### Searching crystals that contain magnesium for a target effective hole mass

This search asks which of 14 crystals that contain magnesium has an effective hole mass of 0.726 mₑ to within 0.080 mₑ. Candidates are calculated one by one with r2SCAN, using VASP. The structures used here come from an earlier relaxation with PBEsol.

The minimum direct gap of each candidate is known from previous calculations and is given in the table.

| candidate | minimum direct gap (eV) |
|---|---|
| MgCdTe2 (P-4m2) | 2.069 |
| Mg4Ta2Se9 (P-3c1) | 0.780 |
| CaMg2BiP (P3m1) | 1.156 |
| Mg6Te3Se2S (Pm) | 2.577 |
| MgCd3Se2S2 (Amm2) | 1.688 |
| MgZrHfPbO6 (I-4) | 3.656 |
| MgGeN2 (R-3m) | 3.446 |
| Mg2VBO6 (R3) | 3.362 |
| MgInSe2I (P2/m) | 1.281 |
| Mg2SiGeO6 (R3) | 5.526 |
| MgSc2S4 (spinel) | 1.999 |
| MgHg2S3 (I-4m2) | 0.900 |
| MgGeO3 (C2/c) | 3.477 |
| MgHgTeSe (R3m) | 0.714 |

Earlier results for crystals that contain magnesium show that those with a larger minimum direct gap mostly have a larger effective hole mass. This guides the choice of candidates.

For MgHgTeSe, the first candidate, the effective hole mass is 0.174 mₑ.

We need a higher value, so we choose MgCd3Se2S2 with its larger minimum direct gap of 1.688 eV. It gives 0.371 mₑ.

Linear estimation from the last two results points to a minimum direct gap of about 3.443 eV. Next is MgGeN2, closest at 3.446 eV, giving 0.685 mₑ.

So this is the crystal that matches the target of 0.726 mₑ, and the search ends.